**A search over strain along [0001] under uniaxial stress for a target volume per atom of LiNbO3 (R3c)**

Using PET-MAD-S 1.6+D3(BJ) in UPET 0.3.1, we look for the strain along [0001] under uniaxial stress at which the volume per atom of LiNbO3 (R3c) comes to 10.431 Å³, with a tolerance of 0.009 Å³. Only the settings -1.2, 0, +1.2 and +2.4 % are open to us for calculations.

We begin with a run at +2.4 %, which gives 10.494 Å³.

The current value is too high, and stretching a crystal usually gives it more volume. The next setting is therefore +1.2 %. It returns 10.431 Å³.

Since the value is within the tolerance, the search ends.